### TaW3S8 (Pmm2): locating the biaxial strain in the (010) plane that yields a chosen density

The aim is to find the biaxial strain in the (010) plane that brings the density of TaW3S8 (Pmm2) to 7.62 g/cm³, within a tolerance of 0.02 g/cm³. The calculations are carried out with rev-vdW-DF2 in VASP 6.6.1. Only the settings -3, -2, -1 and 0 % were available for the calculations.

The series began at -2 %, with a result of 7.76 g/cm³. Given that stretching a crystal usually lowers its density, a value that is too high indicates on which side the next setting should lie. Accordingly, 0 % was chosen and gave 7.50 g/cm³.

A straight line through the last two runs reaches the target at about -0.9 %. The nearest available setting, -1 %, gave 7.63 g/cm³. The run at -1 % gives 7.63 g/cm³, which satisfies the target. This concludes the search, which required three runs.